### Pressure and the volume per atom of SrGeO3 (cubic perovskite)

The pressure is sought at which the volume per atom of SrGeO3 (cubic perovskite) comes to 11.058 Å³, to within 0.040 Å³. Runs use r2SCAN with GPAW 26.7.0. The answer is limited to the computed settings, which are 0, 5, 10 and 15 GPa.

At 15 GPa, the starting point, the result is 10.350 Å³. The last result is too low. As pressure lowers the volume per atom, the next candidate is 5 GPa, whose run gives 10.788 Å³.

A linear estimate through the last two points gives about -1.2 GPa, so the next run is at 0 GPa. It yields 11.052 Å³. This value is close enough to 11.058 Å³, so no further runs are needed. Total: three runs.